# Screening hafnium-doped crystals that contain phosphorus by substitution energy

Which of 11 hafnium-doped crystals that contain phosphorus has a substitution energy of -0.46 eV, within 0.07 eV? We calculated the substitution energy one candidate at a time with PET-OMat-S in UPET. The table below lists the change in volume per atom of each candidate, as known from earlier calculations.

| candidate | crystal structure | defect | change in volume (%) |
|---|---|---|---|
| NbP | I4_1md | Hf-doped, cell of 36 atoms | 0.7 |
| Ca2Cu6P5 | I4/mmm | Hf-doped, cell of 26 atoms | -1.1 |
| BaNaP6 | Cm | Hf-doped, cell of 32 atoms | 0.0 |
| TaNb2P3 | P-6m2 | Hf-doped, cell of 24 atoms | 0.9 |
| Ga5In2P7 | Imm2 | Hf-doped, cell of 28 atoms | 0.0 |
| ZrP2 | Pnma | Hf-doped, cell of 24 atoms | -0.3 |
| CoWP | Pnma | Hf-doped, cell of 24 atoms | 1.1 |
| TaP | WC type | Hf-doped, −1.2% biaxial strain in the (0001) plane, cell of 36 atoms | 0.4 |
| YCuAsP | P4/nmm | Hf-doped, cell of 32 atoms | -1.6 |
| NbCrW2P2 | P4mm | Hf-doped, cell of 24 atoms | 1.0 |
| YZnCuP2 | P3m1 | Hf-doped, cell of 30 atoms | -1.5 |

For hafnium-doped crystals that contain phosphorus, earlier results show a lower substitution energy mostly where the change in volume per atom is larger, so this trend guides the search.

The first candidate is Hf-doped Ga5In2P7, whose substitution energy comes out as -0.34 eV. This is too high, so we turned to a crystal with a larger change in volume per atom: Hf-doped TaP, whose change in volume per atom is 0.4 %, gives -0.45 eV. The result falls within the tolerance, so this is the crystal the search was looking for.